### Matching a target c-axis phonon-limited resistivity at 300 K within a set of crystals that contain ruthenium

In this example we have 12 crystals that contain ruthenium and want to find one whose c-axis phonon-limited resistivity at 300 K is 12 μΩ cm, within 2 μΩ cm. The c-axis phonon-limited resistivity at 300 K is calculated for one candidate at a time, using r2SCAN in the unnamed code. Earlier calculations have already provided the Fermi velocity for every candidate, as shown in the table below.

```
candidate  structure  mean Fermi velocity (×10⁵ m/s)
HfRu2Ge       P4/mmm                             2.7
TaRuGe         P-6m2                             6.2
Cu2Ru      CdI2 type                             4.5
CuRu         WC type                             3.7
PdRu          P4/nmm                             4.8
IrRu         WC type                             5.7
Ta2Ru         I4/mmm                             3.8
Nb2Ru         I4/mmm                             4.2
Al2Ru         P4/mmm                             8.7
CuRu3         P4/mmm                             4.1
NbPtRu2       P4/mmm                             4.8
Al2CoRu       P4/mmm                             4.6
```

A helpful pattern comes from earlier results for crystals that contain ruthenium: when the Fermi velocity is higher, the c-axis phonon-limited resistivity at 300 K is mostly lower. We use this to decide where to look.

1. For TaRuGe, the first candidate, the result is 23 μΩ cm.
2. Since the result is too high, the next candidate should have a higher Fermi velocity. Al2Ru, at 8.7 ×10⁵ m/s, gives 13 μΩ cm.

That is close enough to 12 μΩ cm, which makes this crystal the one we wanted. We needed two runs to find it.